Using r2SCAN in the unnamed plane-wave code, the mean nearest-neighbour distance of MgNiO3 (R-3) is calculated at several values of the thickness of a film with (0001) faces until it comes to 1.8772 Å, within 0.0002 Å. Possible runs are restricted to the settings 4.5, 9, 13.5 and 18 Å.

At 13.5 Å the result is 1.8778 Å.

That is higher than wanted, but from one run the direction is unclear. A run at 4.5 Å gives 1.8632 Å.

With the target between the values at 4.5 Å and 13.5 Å, the next calculation is at 9 Å. It gives 1.8773 Å.

This is within the tolerance, so the search stops here.